The aim here is to find the biaxial strain in the (111) plane at which SiC (zinc blende) has a density of 3.19 g/cm³, to within 0.01 g/cm³, using PBEsol in Quantum ESPRESSO 7.5. The calculations are limited to a fixed set of settings, namely -0.5, 0, +0.5 and +1 %.

The search begins at 0 %, with a result of 3.22 g/cm³. It is well established that stretching a crystal usually lowers its density. With the current value too high, the sensible next choice is +1 %, and it yields 3.17 g/cm³. A straight line through the last two runs reaches the target at about +0.60 %. The nearest available setting is +0.5 %, which gives 3.19 g/cm³. That is within the tolerance, so the search stops here.